The question here is at which strain along [111] under uniaxial stress the volume per atom of AlAs (zinc blende) reaches 23.28 Å³, within 0.02 Å³. Calculations with PET-OMat-S in UPET 0.3.1 are used to answer it. Calculations can be run only at the following settings: -3, -2, -1 and 0 %.

The search begins at 0 %. The result is 23.56 Å³.

So far the result is too high. It is known that stretching a crystal usually gives it more volume, and this points to -1 % as the next setting. That run gives 23.41 Å³.

From the last two runs, a linear estimate places the target near -1.9 %. The run at -2 %, the nearest available setting, gives 23.27 Å³.

That result is close enough to 23.28 Å³, and the search stops.